Screening gallium-doped crystals for a target substitution energy

The question is which of 14 gallium-doped crystals has a substitution energy of 1.230 eV, within 0.100 eV. The substitution energy is calculated with PBEsol in VASP 6.6.1, one candidate at a time.

For each candidate, the distance to the site's neighbours is known from earlier work. The table lists them.

| candidate | crystal structure | defect | mean distance to neighbours (Å) |
|---|---|---|---|
| Zr2HfSiO8 | I-4 | Ga-doped, cell of 48 atoms | 1.85 |
| Hf2ZnCuSi4 | P-4m2 | Ga-doped, cell of 32 atoms | 2.56 |
| ScAlO3 | R32 | Ga-doped, cell of 40 atoms | 2.02 |
| In2AsP | R3m | Ga-doped, cell of 28 atoms | 2.44 |
| CaSi2 | R-3m | Ga-doped, cell of 48 atoms | 2.47 |
| Cr2CdO4 | spinel | Ga-doped, cell of 28 atoms | 1.93 |
| Ba2ZnGe2O7 | P-42_1m | Ga-doped, cell of 24 atoms | 1.85 |
| NbAl2Ni | I-4m2 | Ga-doped, cell of 36 atoms | 2.73 |
| MnO2 | P4_2/mnm | Ga-doped, cell of 24 atoms | 1.94 |
| HfTiSi2C4 | P3m1 | Ga-doped, cell of 32 atoms | 2.06 |
| Pt2Si | I4/mmm | Ga-doped, cell of 24 atoms | 2.51 |
| MgZnO2 | R-3m | Ga-doped, cell of 28 atoms | 2.08 |
| ZnSnSb2 | I-42d | Ga-doped, cell of 32 atoms | 2.66 |
| In2S3 | P6_1 | Ga-doped, cell of 30 atoms | 2.44 |

For gallium-doped crystals, previous results suggest that the distance to the site's neighbours and the substitution energy tend to move in opposite directions. So a candidate with a larger distance to the site's neighbours is likely to have a lower substitution energy.

I started with Ga-doped In2AsP, which gives -0.290 eV. We are below the target, so I chose Ga-doped HfTiSi2C4, which has a smaller distance to the site's neighbours (2.06 Å). The calculation gives 2.034 eV. To bring the value down, the next candidate needs a larger distance to the site's neighbours. That is Ga-doped MgZnO2, with 2.08 Å, which gives 1.181 eV. So this crystal is the one, found after three runs.